Among 11 crystals with the spinel structure that contain oxygen, which one has a density close to 5.9 g/cm³? We accept anything within 0.1 g/cm³. Each run is a PBE calculation in VASP. The mean atomic mass is available for all candidates. Here are the values:

| candidate | mean atomic mass (u) |
|---|---|
| SrTi2O4 | 35 |
| Hf2SiO4 | 64 |
| Ga2SnO4 | 46 |
| SnBi2O4 | 86 |
| MgNb2O4 | 39 |
| FePb2O4 | 76 |
| ZnGa2O4 | 38 |
| ZnAl2O4 | 26 |
| FeAl2O4 | 25 |
| In2CdO4 | 58 |
| Cd2SnO4 | 58 |

We can lean on earlier results for crystals with the spinel structure that contain oxygen. In those, the density is mostly higher where the mean atomic mass is higher. So we pick candidates with that in mind.

Take SnBi2O4 first. It gives 7.7 g/cm³.

Too high. We move to Hf2SiO4, whose mean atomic mass is lower at 64 u. That gives 9.3 g/cm³.

With Hf2SiO4, we got further from the target. The rule of thumb did not hold here. The mean atomic mass clearly is not the whole story. Since the value exceeded the target, the next candidate had a lower mean atomic mass. This was FeAl2O4 (25 u), which gave 4.1 g/cm³.

A linear estimate from the last two points says the mean atomic mass should be about 38 u. The closest remaining candidate is ZnGa2O4, with 38 u. Its result is 5.9 g/cm³.

This is close enough to 5.9 g/cm³. So this crystal is the one we wanted.